### Screening crystals of space group P1 by band gap

We look for a crystal with a band gap of 2.669 eV, give or take 0.100 eV, among 14 crystals of space group P1. Each candidate is calculated in turn with PBE in VASP 6.6.1.

For each candidate, the formation energy from earlier calculations is listed here.

| candidate | formation energy (eV/atom) |
|---|---|
| Ga7Sb3As2P2 | -0.25 |
| Ca4Zr4S7O5 | -2.31 |
| TaAlO4 | -2.86 |
| AlGa3In2As3P3 | -0.35 |
| Al5In3O12 | -2.38 |
| Al7Sb3As3P | -0.34 |
| SiGe3C2S2O2 | -0.35 |
| ZrHfSi2N4O2 | -1.76 |
| AlIn4Sb4As | -0.16 |
| AlGa2In3Sb6 | -0.12 |
| Si5Ge7P16 | 0.07 |
| GaIn3Se2S4 | -0.47 |
| NbWMo2Si4Ge4 | -0.26 |
| CsSrCl3 | -2.33 |

In crystals of space group P1, as earlier results show, the band gap mostly decreases as the formation energy becomes higher. This served as our guide in the search. For Al7Sb3As3P, the first candidate, the calculated band gap is 1.287 eV. To bring the value up, we take GaIn3Se2S4, which has a lower formation energy (-0.47 eV/atom). This gives 0.000 eV. Here the result for GaIn3Se2S4 went against the trend in formation energy, moving away from the target. We take this into account and continue. To bring the value up, we take Ca4Zr4S7O5, which has a lower formation energy (-2.31 eV/atom). This gives 2.049 eV. The last result falls short, so we go to TaAlO4, where the formation energy is lower (-2.86 eV/atom). The calculation gives 3.585 eV. A linear estimate from the last two results gives a formation energy of about -2.53 eV/atom. The closest remaining candidate is Al5In3O12, at -2.38 eV/atom. It gives 2.669 eV. This is the crystal we were looking for, so the search ends here.